### Searching among films that contain phosphorus for a chosen ionisation energy

We now ask which of 15 films that contain phosphorus has an ionisation energy of 4.158 eV, within 0.050 eV. The ionisation energy is calculated with PBE in VASP, one candidate at a time. The table below summarizes the mean nearest-neighbour distance of each candidate, taken from earlier calculations.

| candidate | crystal structure | film | mean nearest-neighbour distance (Å) |
|---|---|---|---|
| AlBPN(11-20) | P3m1 | 7.9 Å | 1.714 |
| Ga3In2P5(100) | Imm2 | 6.0 Å | 2.403 |
| Ga2SbP(100) | Pmn2_1 | 6.2 Å | 2.440 |
| Li2ZnCdP2(11-20) | R3m | 8.4 Å | 2.479 |
| In5As4P(11-20) | R3m | 4.3 Å | 2.593 |
| Ga6As5P(010) | Cm | 12.1 Å | 2.435 |
| Ga2SbAsP2(100) | Imm2 | 3.9 Å | 2.390 |
| SrCd2P2(0001) | – | 15 Å, Cd at the surface | 2.728 |
| Ga4AsP2N(100) | – | 8 Å, N at the surface | 2.149 |
| Al2Ga3As3P2(100) | Imm2 | 6.0 Å | 2.403 |
| AlIn4SbP4(010) | Cm | 8.4 Å | 2.513 |
| Al5AsP4(11-20) | R3m | 5.9 Å | 2.364 |
| BaCd2P2(10-11) | P-3m1 | 6.9 Å | 2.742 |
| AlIn2As2P(010) | Cm | 6.3 Å | 2.481 |
| Al4AsP3(010) | Cm | 3.9 Å | 2.320 |

Earlier results for films that contain phosphorus show that those with a larger mean nearest-neighbour distance mostly have a lower ionisation energy. We use this to guide the choice of candidates.

The first candidate is Ga2SbP(100), and its ionisation energy comes out as 5.206 eV. That lies above the target, so we look for a larger mean nearest-neighbour distance. The choice is BaCd2P2(10-11), whose mean nearest-neighbour distance is 2.742 Å, and the result is 3.646 eV. A linear estimate gives a mean nearest-neighbour distance of about 2.643 Å. Among the remaining candidates, In5As4P(11-20) comes closest at 2.593 Å. It gives 5.162 eV. From a linear estimate based on the last two runs, the target should lie at a mean nearest-neighbour distance near 2.692 Å. The closest candidate left is SrCd2P2(0001), with 2.728 Å. Its result is 4.193 eV. This crystal is the one we were looking for, so the search ends here.